# Setting the lattice parameter c of MnB2 (P6/mmm) through the pressure

We want to know at which pressure the lattice parameter c of MnB2 (P6/mmm) comes to 2.86 Å, give or take 0.01 Å. The calculations were done with PBEsol in VASP 6.6.1. I should say that runs are possible at 0, 5, 10, 15 and 20 GPa and at nothing in between.

At 0 GPa, the first calculation gave 2.88 Å.

The value so far is too high. Since pressure usually shortens the lattice parameters, the next setting belongs on the side that corrects this, so I tried 10 GPa, which gives 2.83 Å.

A linear estimate from the last two runs gives about 4.0 GPa. The next run was therefore at 5 GPa, the nearest available setting, with a result of 2.85 Å.

That meets the target within the tolerance, so there was no need to go further. In all, the search used three runs.